The aim was a volume per atom of 11.31 Å³ for ScGaSiGeO7 (P1), to within 0.02 Å³, by adjusting the biaxial strain in the (001) plane. The calculations used MACE-MPA-0 in MACE 0.3.16. The available settings are limited to -3, -2, -1 and 0 %, so the answer has to be taken from among these.

At -2 %, the calculation gives 11.44 Å³.

Because stretching a crystal usually gives it more volume, and the current value is too high, the appropriate next step is -3 %. The run there gives 11.31 Å³. This lies within the tolerance, so the search ends here.